Finding the strain along [001] under uniaxial stress that gives MgSiP2 (I-42d) a target minimum direct gap

This search asks at which strain along [001] under uniaxial stress the minimum direct gap of MgSiP2 (I-42d) reaches 1.477 eV, within 0.010 eV. PBE calculations in GPAW answer it. A run is possible at -1.6, -0.8, 0, +0.8 and +1.6 %, and at no setting in between or beyond.

At -1.6 %, the first calculation yields 1.285 eV.

The search opens at the extreme setting, and the result falls short of the target. Settings on one side are all that is left, and the next run, at -0.8 %, yields 1.330 eV.

A straight line through the last two runs reaches the target at about +1.81 %. The nearest available setting is +1.6 %, which gives 1.475 eV.

This lies within the tolerance, so the search stops.